The mean nearest-neighbour distance of FeNi (P4/mmm) as a function of shear strain between [001] and [100]: work so far

At which shear strain between [001] and [100] does FeNi (P4/mmm) reach a mean nearest-neighbour distance of 2.4853 Å, within 0.0009 Å? We settle this with PET-OMat-S calculations done in UPET. The calculations can be done at 0, +1.12, +2.25 and +3.38 % and at no other settings.

Our first calculation was done at 0 %. It gives 2.5027 Å. The first run already used the setting at the end of the range, and its value came out too high. Only settings on one side remain, so the next run used +2.25 %, which gave 2.4951 Å. The direction was right, but the step was too short. At +3.38 %, further along, the result is 2.4851 Å. That result falls inside the tolerance, and the search ends after three runs. An interpolation between the runs puts the exact value of 2.4853 Å at about +3.36 %.